**Target volume per atom of Ga2Te5 (I4/m): determination of the strain along [100] under uniaxial stress**

At which strain along [100] under uniaxial stress does the volume per atom of Ga2Te5 (I4/m) reach 33.242 Å³, within 0.030 Å³? Calculations with MACE-MPA-0 in MACE 0.3.16 answer this. The accessible settings are limited to 0, +0.75, +1.5 and +2.25 %.

Starting at 0 % gives 32.825 Å³. The current value is too low. It is known that stretching a crystal usually gives it more volume, so the search moves to +0.75 % and obtains 33.029 Å³. By a straight line through the last two results, the target lies at about +1.53 %. Run at the nearest setting, +1.5 %: 33.248 Å³. The target 33.242 Å³ is met within the tolerance, which ends the search after three runs.